### Finding the shear strain between [001] and [110] that gives Bi2SeO2 (I4/mmm) a desired minimum optical phonon frequency

This section seeks the shear strain between [001] and [110] at which Bi2SeO2 (I4/mmm) attains a minimum optical phonon frequency of 29 cm⁻¹, to within 1 cm⁻¹, using PBE0 as implemented in the unnamed plane-wave code. Calculations are available only at 0, +1.5, +3 and +4.5 %, so the answer can be given only in terms of these settings.

Starting at 0 %, the first run returns 21 cm⁻¹. With the first run at one end of the range producing a value that was too low, only settings lying on one side were left to examine. Of these, +1.5 % came next, and the result was 22 cm⁻¹. The change went the right way without going far enough, so a run further along, at +3 %, follows. It gives 25 cm⁻¹. The last two runs, joined by a straight line, suggest that the target lies at about +5.0 %. The next run therefore uses +4.5 %, the nearest setting available, and gives 29 cm⁻¹. The result is thus within the tolerance, which concludes the search after four runs.